## Selecting among crystals of space group Cm by volume per atom

Which of 14 crystals of space group Cm has a volume per atom of 23.4 Å³, within 0.8 Å³? To answer this, the volume per atom is calculated with MACE-MPA-0+D3(BJ) in MACE 0.3.16 for one candidate after another. For each candidate, the mean atomic mass is already known and is given in the following table.

| candidate | mean atomic mass (u) |
|---|---|
| MnCdTe2 | 105.64 |
| HfSnSe2S2 | 86.54 |
| SiGeN2O | 28.95 |
| AlIn7N8 | 58.92 |
| ScGaN2 | 35.67 |
| Al4Sb2AsP | 57.17 |
| Hf3GeO8 | 61.34 |
| LiSbSe2 | 71.66 |
| ZrTi2GeO8 | 32.30 |
| AlGa2In3Sb6 | 103.45 |
| Sc3Al4GaN8 | 26.54 |
| Ga2In3As5 | 85.85 |
| MgSn5O6 | 59.49 |
| Ba2SrTi3O9 | 43.32 |

Earlier results for crystals of space group Cm show that those with a higher mean atomic mass mostly have a larger volume per atom. This guides the choice of candidates.

1. The search begins with ZrTi2GeO8. Its volume per atom is 12.1 Å³.
2. This is too low, so the next candidate has a higher mean atomic mass: LiSbSe2, whose mean atomic mass is 71.66 u. It gives 22.7 Å³.

With this result, the search for a crystal near 23.4 Å³ is complete.